**Finding the biaxial strain in the (001) plane that gives NiW (P4/mmm) a chosen density**

The task is to find the biaxial strain in the (001) plane at which NiW (P4/mmm) has a density of 15.953 g/cm³, within 0.020 g/cm³. The calculations are carried out with PBEsol in VASP. The set of available settings is limited to -3.6, -2.4, -1.2 and 0 %.

The first run, at -1.2 %, gives 15.661 g/cm³. The value so far is too low. Since stretching a crystal usually lowers its density, the next setting should be -3.6 %, which gives 15.949 g/cm³. The target of 15.953 g/cm³ is met within the tolerance, and the search ends here.